# Search for the strain along [0001] under uniaxial stress that gives GaAgO2 (R-3m) the wanted band gap

Calculations with TASK (VASP 6.6.1) were used to establish which strain along [0001] under uniaxial stress brings the band gap of GaAgO2 (R-3m) to 1.62 eV, with a tolerance of 0.01 eV. All crystal structures were relaxed beforehand with HSE06. At -0.8, 0, +0.8 and +1.6 %, and at no other setting, runs could be performed.

The search begins at 0 %, where the result is 1.68 eV.

With the result too high and no direction yet known, a second calculation at +0.8 % gives 1.62 eV. The result meets the target of 1.62 eV within the tolerance, which ends the search.